**Tuning the lattice parameter c of Cd5HgTe3S3 (Pm) by share of Te replaced by Se**

This entry determines, by PBE calculations in GPAW 26.7.0, the share of Te replaced by Se at which Cd5HgTe3S3 (Pm) attains a lattice parameter c of 10.495 Å within 0.020 Å. The available settings are limited to 0, 33.3, 66.7 and 100 %. No other settings can be run.

Beginning with 33.3 %, I get 10.717 Å. This lies too high, but from one point I cannot tell which way the setting should move. A second run at 100 % gives 10.498 Å. This result lies close enough to 10.495 Å, and the search ends after two runs.